### Biaxial strain in the (0001) plane required for a given volume per atom of HfTiNi2O6 (R3)

This search looks for the biaxial strain in the (0001) plane that gives HfTiNi2O6 (R3) a volume per atom of 11.019 Å³, allowing 0.020 Å³. All runs are done in UPET with PET-OMat-S. The settings at which a run can be performed are -1.6, -0.8, 0, +0.8 and +1.6 %, and no intermediate values are available.

Starting point: 0 %, with a result of 10.928 Å³.
The current value is too low. Since stretching a crystal usually gives it more volume, the next run moves to +0.8 %, which gives 11.031 Å³.
With this result inside the tolerance of the target, the search is complete.
Interpolated between the calculated points, exactly 11.019 Å³ lies at about +0.707 %.